### Screening crystals of space group P4/mmm by Young's modulus

Search over 15 crystals of space group P4/mmm for a Young's modulus of 205.23 GPa, within 9.00 GPa. One SevenNet-l3i5 calculation per candidate, run in SevenNet 0.13.0.

The table lists the volume per atom of each candidate, taken from earlier calculations.

```
candidate,volume per atom (Å³)
Ti2CuPt,15.22
NaNb4O5F,13.45
Sr2ScNbO6,13.79
Sc2ZnAl,18.91
La2ScAlO6,12.30
HfTiN2,10.77
Zn2SeS,18.08
Fe3Pt2,13.51
Ba2ScTaO6,14.46
Fe2Ni5Pt,11.76
Ti2MnCo,13.17
TiNiSi2,12.87
BaHf2SnO6,14.53
SrZrAl2O6,10.32
ReMoO6,13.88
```

In earlier results for crystals of space group P4/mmm, volume per atom and Young's modulus mostly move in opposite directions: a larger volume per atom goes with a lower Young's modulus. The next candidate is chosen on that basis. First candidate: HfTiN2, Young's modulus 340.90 GPa. The result is too high. Moving to a larger volume per atom, Ba2ScTaO6 at 14.46 Å³ gives 218.30 GPa. From the last two results on a straight line, the target lies at about 14.85 Å³ in volume per atom. The run on BaHf2SnO6 (14.53 Å³) gives 202.17 GPa. This crystal matches the target within the tolerance, which ends the search after three runs.